Dependence of the density of W2MoSi6 (C2/m) on biaxial strain in the (001) plane

The aim is to find the biaxial strain in the (001) plane for which W2MoSi6 (C2/m) has a density of 8.62 g/cm³, to within 0.01 g/cm³. Calculations with PBEsol, carried out in GPAW, serve this purpose. For this purpose, computations are limited to the values -0.75, 0, +0.75 and +1.5 %.

A first calculation is carried out at 0 % and returns 8.71 g/cm³. The result so far is too high. The relation that stretching a crystal usually lowers its density determines the side on which the search continues, and the calculation at +0.75 % yields 8.62 g/cm³. The result is therefore close enough to the target of 8.62 g/cm³, and the search ends after two runs.